Which share of Si replaced by Ge gives TiSi (Pnma) a lattice parameter b of 3.6779 Å, within 0.0010 Å? Runs with PBE in GPAW settle it. You can run the calculation at 0, 6.25, 12.5 and 25 %, but at no other setting.

A first calculation at 12.5 % yields 3.6658 Å. That is too low, and one run does not show which way to go, so a second run follows at 0 %: 3.6518 Å. A linear estimate based on the last two runs gives about 23.3 %. The closest setting available is 25 %, with 3.6774 Å. The result is close enough to 3.6779 Å, and the search ends here.

For reference, the following table collects the runs described above in the order in which they were made.

```
share replaced (%)   b (Å)
12.5                3.6658
0                   3.6518
25                  3.6774
```